This section finds the biaxial strain in the (001) plane at which Ta2AsP (Imm2) has a volume per atom of 16.577 Å³, within 0.020 Å³. The runs use PBE in CP2K. The available runs are limited to -2.25, -1.5, -0.75 and 0 %.

At -2.25 %, the first run gives 16.327 Å³. So far the value is too low. It is known that stretching a crystal usually gives it more volume. The search therefore moves to -1.5 %, which gives 16.446 Å³. By a linear estimate from the last two runs, the target lies at about -0.67 %. The next run is at -0.75 %, the closest setting. It gives 16.570 Å³. The result is close enough to the target. The search took three runs.